# Tuning the energy above the undeformed crystal of TiAl (P4/mmm) through the uniaxial strain along z

Our aim is an energy above the undeformed crystal of 2.1 meV/atom for TiAl (P4/mmm), within 0.4 meV/atom, by choosing the uniaxial strain along z. We find the right setting through r2SCAN calculations done with the unnamed plane-wave code. The settings open to us are limited to -3, -2.5, -2, -1.5, -1 and −0.5 %, so only these can be considered.

The first run, at −3 %, gives 8.5 meV/atom. We know that the energy rises as the crystal is deformed further. With the current value too high, this points to −2.5 % as the next setting, and the run there gives 5.9 meV/atom. That step helped, though not enough, so we continue to −2 %. The result there is 3.8 meV/atom. The last step went the right way but not far enough, so we go further, to −1.5 %. This gives 2.1 meV/atom. With this, the target of 2.1 meV/atom is met within the tolerance, and we stop.